Using PBE0 in the unnamed code, we look for the thickness of a film with (110) faces at which InAs (zinc blende) reaches a minimum direct gap of 2.8 eV, allowing 0.1 eV either way. These calculations start from structures that had already been relaxed with PBE. Runs can only be done at the following settings: 4.4, 8.8, 13.1 and 17.5 Å.

We start at 8.8 Å and get 2.0 eV. That falls short of the target. To see which way to go we need a second run, at 4.4 Å, and it gives 2.8 eV. This falls inside the tolerance, so the search is finished.